The task in this exercise is to find the pressure that brings the lattice parameter a of Ta (bcc) to 3.297 Å, to within 0.001 Å, using optB88-vdW as implemented in VASP 6.6.1. Calculations are available only at the following settings: 0, 1.5, 3 and 4.5 GPa.

The first run, at 0 GPa, gives 3.313 Å. Recall that pressure usually shortens the lattice parameters. The value so far being too high, the next run takes 3 GPa, and the result is 3.297 Å. That value lies close enough to the target of 3.297 Å, and the search stops after two runs.